Matching a desired minimum direct gap within crystals that contain lead

This search goes through 14 crystals that contain lead to find a minimum direct gap of 2.6 eV within 0.1 eV. The calculations use LDA in GPAW, one candidate at a time.

We list the formation energy of the candidates in the table below. The values are taken from earlier calculations.

\begin{tabular}{lrr}
\hline
candidate & structure & formation energy (eV/atom) \\
\hline
RbKPb2Cl6 & P4/mmm & -1.5515 \\
ZrTiPb2O6 & Pmm2 & -2.7054 \\
BaTi2PbO6 & P4/mmm & -3.0420 \\
Pb4Se3S & Imm2 & -0.4018 \\
SrHf2PbO6 & Amm2 & -3.2535 \\
CaTi2PbO6 & I-42m & -3.0501 \\
Cd3PbSe4 & Cm & -0.4487 \\
BaZr2PbO6 & Amm2 & -3.2376 \\
SrHfTiPbO6 & F-43m & -3.1526 \\
MgPbSe2 & P3m1 & -0.7034 \\
Zr2SnPbO6 & Pmm2 & -2.7889 \\
TiSnPb2O6 & Fm-3m & -2.1483 \\
CsPbBr3 & I4/mcm & -1.5461 \\
Sr3Ti2PbO9 & P-3m1 & -2.9939 \\
\hline
\end{tabular}

Among crystals that contain lead, a higher formation energy mostly goes with a smaller minimum direct gap. This is known from earlier results. We use it to choose the next candidate.

For SrHf2PbO6, the first candidate, the minimum direct gap is 3.7 eV. This result is too high, so the next candidate should have a higher formation energy. It is TiSnPb2O6, with a formation energy of -2.1483 eV/atom, and gives 2.6 eV. The result agrees with the target of 2.6 eV within the tolerance. This crystal is the one looked for.